Tuning the maximum atomic spin moment of CoNiPdRu (Pmmm) through the biaxial strain in the (001) plane

The aim of this part of the work was to locate the biaxial strain in the (001) plane for which the maximum atomic spin moment of CoNiPdRu (Pmmm) equals 1.726 μB within a tolerance of 0.007 μB. The calculations were carried out with PBEsol in SIESTA. The structures entering the calculations were taken from an earlier relaxation with PBE. Since runs are possible only at -3, -1.5, 0, +1.5 and +3 %, the answer is restricted to these values.

At 0 %, the initial run gives 1.815 μB. Being too high, this result called for a second run to establish the direction of change. At -3 %, we obtain 1.729 μB. This is close enough to the target of 1.726 μB to fall within the tolerance, which ended the search.